**Picking one of the crystals that contain indium by its band gap**

The goal is to find which of 11 crystals that contain indium has a band gap of 0.4 eV, within 0.1 eV. The band gap is calculated with LDA (VWN) in FLEUR MaX-R8.1, one candidate at a time. The crystal structures had been relaxed with PBEsol before these calculations. The mean atomic mass is already known for every candidate. It is listed in the table below.

| candidate | structure | mean atomic mass (u) |
|---|---|---|
| Sc3In2N5 | C2/m | 43 |
| In2AuSb3 | P-3m1 | 132 |
| GaIn3Sb2As2 | P3m1 | 101 |
| LiIn2Pt | Heusler | 108 |
| In3As2P | I-4m2 | 88 |
| Al2InP3 | I-4m2 | 44 |
| ScInN2 | Pm | 47 |
| ZnInPt | Imma | 125 |
| YAlInN3 | P2_1 | 45 |
| GaInN2 | P3m1 | 53 |
| InTlTe5 | I-4 | 137 |

We use a trend to guide the search. For crystals that contain indium, earlier results link a higher mean atomic mass to a smaller band gap in most cases.

1. The first candidate is Al2InP3. Its band gap comes out as 1.5 eV.
2. The last result is above the target. So I looked for a higher mean atomic mass. GaIn3Sb2As2 has a mean atomic mass of 101 u and gives 0.0 eV.
3. From the last two results, a straight line points to a mean atomic mass near 86 u. Among those left, In3As2P has the closest value, 88 u. The calculation gives 0.0 eV.
4. This result is too low. So the next candidate should have a lower mean atomic mass. I chose GaInN2, with a mean atomic mass of 53 u. It gives 0.4 eV.

The target of 0.4 eV is met within the tolerance. The search over crystals took four runs.